Among 10 crystals of space group P4/mmm, I searched for one whose effective electron mass equals 0.250 mₑ to within 0.020 mₑ, using PBE calculations in FLEUR, one candidate at a time. All calculations used structures that had previously been relaxed with PBEsol. The table below gives the band gap of every candidate, taken from earlier calculations.

\begin{tabular}{lr}
\hline
candidate & band gap (eV) \\
\hline
LuYAl2O6 & 3.0 \\
LuBi2ClO4 & 1.3 \\
CsSnBrCl2 & 0.3 \\
BaSrF4 & 6.6 \\
SrLi4Se2Br2 & 2.7 \\
LaYAl2O6 & 3.2 \\
Rb2ClF & 4.9 \\
CaZr2SnO6 & 2.7 \\
Ba2SeO & 1.5 \\
Rb4HCl3 & 3.3 \\
\hline
\end{tabular}

To choose among the candidates, I relied on earlier results for crystals of space group P4/mmm: in these, the effective electron mass is mostly larger where the band gap is larger.

The first candidate is BaSrF4, whose effective electron mass comes out as 0.556 mₑ.

The value is above the target. Moving to a smaller band gap, I calculated Rb4HCl3, whose band gap is 3.3 eV, and found 0.513 mₑ.

To bring the result down, I turned to LuBi2ClO4, which has a smaller band gap of 1.3 eV. Its result is 0.256 mₑ.

This crystal is therefore the one I was looking for.